The aim is to find the thickness of a film with (11-20) faces at which the band gap of AlBN2 (P3m1) reaches 3.63 eV, to within 0.04 eV. Calculations with HSE06 in Quantum ESPRESSO are used for this. Structures come from an earlier relaxation with r2SCAN. Runs can be performed only at 4.3, 5.7, 7.1 and 8.6 Å.

At 8.6 Å, the first result is 3.85 eV. An extreme setting was tried first and gave too high a value. The remaining options all lie on one side, so 5.7 Å comes next: 3.52 eV. The results at 5.7 Å and 8.6 Å lie either side of the target, so 7.1 Å comes next. It returns 3.62 eV. That meets the target of 3.63 eV within the tolerance, and the search stops after three runs.